# Target volume per atom for HfSn2Pb3O9 (P4/mmm): search over pressure

Goal: a volume per atom of 13.74 Å³ for HfSn2Pb3O9 (P4/mmm), within 0.04 Å³, by varying the pressure. All runs use SevenNet-0 in SevenNet 0.13.0. Calculations can be run at 0, 2.5, 5 and 10 GPa and at no other settings.

Starting at 0 GPa, the result is 14.14 Å³.

The value is too high, and pressure lowers the volume per atom. The next setting is therefore 2.5 GPa, with a result of 13.92 Å³.

A straight line through the last two runs reaches the target at about 4.5 GPa. The nearest available setting, 5 GPa, gives 13.72 Å³.

The result lies within the tolerance of the target, and the search stops after three runs.